This section searches 8 films with (001) faces for one whose electron affinity is 4.448 eV, within 0.090 eV. Each candidate is calculated in turn with PBE in Quantum ESPRESSO. Values of the band gap for all candidates come from earlier calculations and are shown here.

| candidate | crystal structure | film | band gap (eV) |
|---|---|---|---|
| ScNbO4(001) | I4_1/a | 8.0 Å | 3.32 |
| PtSnSe(001) | P2_13 | 9.5 Å | 0.43 |
| ZnBi(001) | Pbca | 4.2 Å | 0.74 |
| Bi2Se3(001) | Pnma | 22.9 Å | 1.00 |
| Sr2ZrHfO6(001) | P2_1/c | 5.9 Å | 3.14 |
| HfO2(001) | I4_1/amd | 10.6 Å | 3.67 |
| MgS(001) | rock salt | 7.8 Å | 2.75 |
| Si(001) | C2/m | 4.7 Å, H-capped | 1.84 |

Since earlier results for films with (001) faces show that those with a larger band gap mostly have a smaller electron affinity, the band gap of each candidate offered a guide to where its electron affinity would lie. The first candidate is MgS(001), and its electron affinity comes out as 2.841 eV. This is too low, so a crystal with a smaller band gap is next: Bi2Se3(001), whose band gap is 1.00 eV. It gives 4.394 eV. This matches the target of 4.448 eV, so the search stops with this crystal.